The biaxial strain in the (111) plane needed for a given maximum zone-centre phonon frequency without LO shift of TiCoSb (half-Heusler)

For TiCoSb (half-Heusler), the task is to find the biaxial strain in the (111) plane at which the maximum zone-centre phonon frequency without LO shift comes to 249.0 cm⁻¹, give or take 0.2 cm⁻¹. The runs were done with PBE in VASP 6.6.1. One thing to be aware of is that the setting cannot be varied freely. Runs are possible at -2.4, -1.2, 0, +1.2 and +2.4 % and at no other values.

I started at 0 %, which gives 251.2 cm⁻¹. The value is too high, but a single run cannot show which way the setting should change. A second run at -2.4 % gives 270.3 cm⁻¹. The value moved away from the target, so I went the other way, to +1.2 %, which gives 249.7 cm⁻¹. Still not there, although the change went the right way. The next setting is +2.4 %, further on, and it gives 248.6 cm⁻¹. The search ends without a match. The target of 249.0 cm⁻¹ falls between the results for the neighbouring settings +1.2 % and +2.4 %, and both miss it by more than the tolerance. +2.4 % comes closest, with 248.6 cm⁻¹. Interpolating linearly, the target would be reached at roughly +2.0 %.